From a set of 12 crystals of two elements, a crystal with an effective electron mass of 0.55 mₑ, within 0.02 mₑ, is to be found by successive LDA calculations with CP2K.

The minimum direct gap of each candidate, as known from earlier calculations, is listed in the following table.

| candidate | structure | minimum direct gap (eV) |
|---|---|---|
| SnC | R3m | 2.28 |
| GaN | zinc blende | 1.82 |
| CdTe | wurtzite | 0.70 |
| TiO2 | P6_422 | 3.52 |
| CaTe | rock salt | 2.47 |
| SiH | P-3m1 | 2.11 |
| B6As | R-3m | 2.72 |
| CaO | rock salt | 3.77 |
| Si5Sn | Imm2 | 0.57 |
| MgSe | zinc blende | 2.32 |
| CdS | wurtzite | 0.93 |
| In2Te5 | I4/m | 0.83 |

For crystals of two elements, it is known from earlier results that the effective electron mass is mostly larger where the minimum direct gap is larger. This relation is applied when candidates are chosen.

GaN is calculated first and gives 0.17 mₑ. Since this result is too low, a crystal with a larger minimum direct gap is selected next: TiO2, with 3.52 eV, which gives 1.11 mₑ. Linear estimation based on the last two results indicates a minimum direct gap of roughly 2.51 eV. The candidate nearest to this, CaTe at 2.47 eV, results in 0.30 mₑ. From a straight line through the two most recent results, a minimum direct gap of about 2.79 eV is expected to meet the target. B6As (2.72 eV) comes closest among those left and gives 0.34 mₑ. The search was concluded without a match. Based on the results obtained and the selection rule applied, the sought crystal is expected to have a minimum direct gap between 2.72 eV and 3.52 eV, but no untried candidate falls within this interval. The closest result, 0.34 mₑ, was obtained for B6As.